One of 12 films with (001) faces that contain silicon is wanted with a work function of 3.402 eV, within 0.030 eV. Candidates are calculated one at a time with r2SCAN, using VASP 6.6.1. What earlier calculations tell us about the mean nearest-neighbour distance of the candidates is summarised in this table.

| candidate | crystal structure | film | mean nearest-neighbour distance (Å) |
|---|---|---|---|
| ZrTiSi4(001) | C2/m | 7.2 Å | 2.478 |
| PtSi(001) | Pnma | 5.9 Å | 2.399 |
| Co2SiGe(001) | P2_1 | 17.9 Å | 2.297 |
| SrSi2(001) | P4_332 | 6.5 Å | 2.621 |
| HfMo2Si6(001) | C222 | 6.5 Å | 2.522 |
| NiRuSiGe(001) | P2_1 | 4.6 Å | 2.351 |
| HfNi2Si(001) | Pmma | 6.0 Å | 2.392 |
| TiSi(001) | Pnma | 7.4 Å | 2.450 |
| Ta2NbSi6(001) | C222 | 13.1 Å | 2.580 |
| TiSi2(001) | Cmcm | 3.6 Å | 2.435 |
| FeSi(001) | P2_13 | 11.1 Å | 2.290 |
| TiIrSi2(001) | P2_1/m | 12.0 Å | 2.413 |

For films with (001) faces that contain silicon, previous calculations show that those with a larger mean nearest-neighbour distance usually have a smaller work function, and the search makes use of this trend.

First in line is TiSi2(001), with a calculated work function of 4.393 eV.

That is too high, so the next candidate should have a larger mean nearest-neighbour distance: SrSi2(001), with 2.621 Å. It gives 3.401 eV.

That falls inside the tolerance, so this is the crystal the search set out to find.